Searching crystals that contain zirconium for a target maximum zone-centre phonon frequency without LO shift

Target: a maximum zone-centre phonon frequency without LO shift of 632 cm⁻¹, within 20 cm⁻¹. Candidates: 11 crystals that contain zirconium. Method: PET-OMat-S in UPET, one crystal per run. The volumes per atom of the candidates, known from earlier calculations, are as follows:

| candidate | volume per atom (Å³) |
|---|---|
| ZrTiSi2 (P2_1/m) | 16.43 |
| ZrHfTi2N2 (Cmmm) | 14.13 |
| ZrVN2 (Imm2) | 10.59 |
| SrZrTiFeO6 (F-43m) | 12.97 |
| Zr2Co2SbAs (R3m) | 17.76 |
| Zr2Nb3N5 (I4/mmm) | 11.50 |
| ZrHfWMo3 (R3m) | 18.30 |
| Zr2SiGeS2 (P-4m2) | 17.51 |
| ZrHfAl2Ni2 (P-62m) | 15.82 |
| Zr3Cd2Ag3 (Pmm2) | 20.67 |
| ZrV3O8 (P-4m2) | 12.26 |

In earlier results for crystals that contain zirconium, candidates with a larger volume per atom mostly showed a lower maximum zone-centre phonon frequency without LO shift. That trend guides the selection here.

Starting with Zr2Co2SbAs, we obtain 254 cm⁻¹.

The result falls short, so we pick Zr2Nb3N5, with a smaller volume per atom of 11.50 Å³. Its result is 547 cm⁻¹.

Since the value is too low, the next choice is ZrVN2, whose volume per atom of 10.59 Å³ is smaller. It yields 621 cm⁻¹.

This crystal falls within the tolerance of the target, so the search ends with it.